The volume per atom of Si3Ge (R3m) should come to 21.1 Å³, give or take 0.1 Å³. We vary the share of Ge replaced by Sn and compute the volume per atom with PET-OMat-S in UPET 0.3.1. We can only run the calculations at 0, 33.3, 66.7 and 100 %.

At 66.7 %, the first run gives 22.9 Å³. The value is too high, but the direction is not yet known. A second run at 33.3 % gives 22.0 Å³. The last step went the right way but not far enough. The next run, at 0 %, gives 21.1 Å³. This is within the tolerance, so the search ends.